### A target formation energy among crystals that contain germanium

Which of 8 crystals that contain germanium has a formation energy of -0.382 eV/atom, to within 0.060 eV/atom? The formation energy is calculated with PBEsol in the unnamed plane-wave code, one candidate at a time. The table lists the volume per atom for each candidate, taken from earlier calculations.

| candidate | volume per atom (Å³) |
|---|---|
| Si7GeSn2 (Cm) | 22.800 |
| Li4Zn2SiGeO8 (Pm) | 10.410 |
| SiGeN2O (Cc) | 12.878 |
| Cu2GeS3 (Cm) | 18.158 |
| Si4GeSn (P-1) | 22.495 |
| Cs2Ag2SiGeO6 (C2) | 17.691 |
| Ni2PdRuSi2Ge2 (Pm) | 13.527 |
| Mo2Si3Ge (Amm2) | 13.652 |

Earlier results for crystals that contain germanium show that those with a larger volume per atom mostly have a higher formation energy. This guides the choice here, though the rule is drawn from crystals that contain germanium only. For Si4GeSn, the first candidate, the formation energy is 0.054 eV/atom. Too high. The next candidate should have a smaller volume per atom, so Cu2GeS3 (18.158 Å³) is tried. It gives -0.298 eV/atom. Linear estimate from the last two results: a volume per atom of about 17.123 Å³. The closest remaining candidate is Cs2Ag2SiGeO6, at 17.691 Å³. It gives -1.563 eV/atom. Nothing suitable turned up in three runs. The guiding rule, applied to the results to date, places the volume per atom between 17.691 Å³ and 18.158 Å³. No untested candidate lies in that interval. The closest value was that of Cu2GeS3, at -0.298 eV/atom.